Which of 12 crystals that contain aluminium has a band gap of 3.328 eV, within 0.200 eV? The band gap is calculated with HSE06@PBE in GPAW 26.7.0, one candidate at a time. All structures were first relaxed with r2SCAN. The calculations here used those structures.

The table below gives the known mean atomic mass of each candidate.

```
candidate    structure  mean atomic mass (u)
Al2GaAs2P         Imm2                    51
Al2SiO5           Cmcm                    20
Al3In3As5P          Cm                    69
Ga3AlAs4          P3m1                    67
Al3Sb2As          Imm2                    67
AlPO4           C222_1                    20
YAl3O6              R3                    27
Al2PO5             P-1                    21
ZrAl2PbO6       P4/mmm                    45
Al2B3Sb5            C2                    70
BaZrAl2O6       P2_1/c                    38
Al2Ga3InAs6         Cm                    69
```

Earlier work on crystals that contain aluminium shows a trend. A higher mean atomic mass mostly comes with a smaller band gap. The next candidate is chosen with this in mind.

BaZrAl2O6 is calculated first. It gives 5.770 eV. Too high. The next candidate should have a higher mean atomic mass. Ga3AlAs4, at 67 u, gives 1.384 eV. From the last two results, a linear estimate gives a mean atomic mass of about 54 u. Among the remaining crystals, Al2GaAs2P is nearest, at 51 u. The calculation gives 2.116 eV. This lies below the target. We therefore try ZrAl2PbO6, whose mean atomic mass is lower, at 45 u. Its result is 3.217 eV. This meets the target of 3.328 eV, so the search ends here.